At which biaxial strain in the (10-10) plane does the strain normal to the plane of Hf3TiAl2C2 (P3m1) reach 0.630 %, within 0.060 %? Calculations with PET-MAD-S 1.6 in UPET 0.3.1 answer this. The search is limited to the settings -1.5, -0.75, +0.75 and +1.5 %, since runs are possible there and nowhere else.

The first setting is +1.5 %, and it gives -0.551 %. The current result is too low, and a crystal that is stretched in a plane usually gets thinner across it. The search therefore continues with -0.75 %, which gives 0.313 %. A linear estimate from the last two runs points to about -1.58 %. The closest setting on offer is -1.5 %. It gives 0.633 %. That meets the target within the tolerance, so the search finishes with three runs.